The aim is to find the biaxial strain in the (001) plane that gives Fe5Co3 (Cmmm) a density of 8.427 g/cm³, within 0.020 g/cm³. This is worked out with a series of calculations using PBE in VASP 6.6.1. Only -1.5, -0.75, 0, +0.75 and +1.5 % are available as settings for the runs.

The first run, at -0.75 %, gives 8.341 g/cm³.

Physics gives a clear hint here, since stretching a crystal usually lowers its density. As the value so far is too low, the next step is -1.5 %, which yields 8.425 g/cm³.

That is within the tolerance, so the search ends here after two runs.